**On finding a specified minimum direct gap among films with (110) faces**

The question is which of 11 films with (110) faces has a minimum direct gap of 1.0 eV, within 0.2 eV. The minimum direct gap is calculated for one candidate at a time with PBEsol in the unnamed plane-wave code. From earlier calculations, the mean nearest-neighbour distance of the candidates is as follows.

| candidate | crystal structure | film | mean nearest-neighbour distance (Å) |
|---|---|---|---|
| BeSnP2(110) | I-42d | 7.6 Å | 2.2230 |
| SnSeS(110) | Imma | 5.3 Å | 2.5192 |
| HgTe(110) | zinc blende | 7.0 Å | 2.7717 |
| CdF2(110) | fluorite | 15.2 Å | 2.2958 |
| LiF(110) | rock salt | 9.9 Å | 1.9363 |
| Ga2InN3(110) | – | 10 Å, In at the surface | 1.9589 |
| Mg3ZnO4(110) | P4/mmm | 10.6 Å | 2.0979 |
| CuI(110) | zinc blende | 10.6 Å | 2.5240 |
| AlGaInAs3(110) | C222_1 | 11.0 Å | 2.5322 |
| MgF2(110) | rutile | 9.8 Å | 1.9521 |
| ZnMoO4(110) | P2/c | 3.6 Å | 1.7843 |

Earlier results for films with (110) faces show that those with a larger mean nearest-neighbour distance mostly have a smaller minimum direct gap. This guides the choice of the next candidate.

The first calculation, for CdF2(110), yields a minimum direct gap of 3.0 eV. Being above the target, the result points to a crystal with a larger mean nearest-neighbour distance. For AlGaInAs3(110), with 2.5322 Å, the calculation gives 0.4 eV. A straight line through the two latest results reaches the target at a mean nearest-neighbour distance near 2.4776 Å. With 2.5192 Å, SnSeS(110) is the nearest remaining candidate and gives 1.1 eV. The crystal sought has thereby been found, after three runs in total.